The task is to bring the in-plane stress of CuRh2Se4 (spinel) to -0.181 GPa, within 0.050 GPa, by changing the biaxial strain in the (110) plane. Each run is a CHGNet 0.3.0 calculation in the chgnet package. The available settings are -1, -0.5, +0.5 and +1 %. Runs at any other setting are not possible.

At +0.5 %, the first run gives 0.204 GPa.

So far the result is too high. Because more stretching needs more tensile stress, the next setting is -1 %. It gives -0.521 GPa.

Fit a straight line to the last two points. It predicts the target at about -0.30 %. So we try -0.5 %, which gives -0.213 GPa.

This meets the target. The search is over after three runs.